We looked for the strain along [100] under uniaxial stress at which Mg2Zn2Si4P3N5 (P1) has an effective hole mass of 1.507 mₑ, to within 0.040 mₑ, using PBE in the unnamed code. Calculations could be set up at -2, -1, 0 and +1 % and at no other settings.

The first run, at 0 %, gave 1.867 mₑ.

Too high. With only one point the direction was unclear, so we ran a second calculation at -1 %, which gave 1.612 mₑ.

The last step went the right way but not far enough, so the next run was at -2 %, further on. It gave 1.391 mₑ.

The search ended without a match. The target of 1.507 mₑ lay between the results for -2 % and -1 %, which are adjacent settings, yet both missed the tolerance. -1 % came closest at 1.612 mₑ. Linear interpolation put the target at about -1.5 %.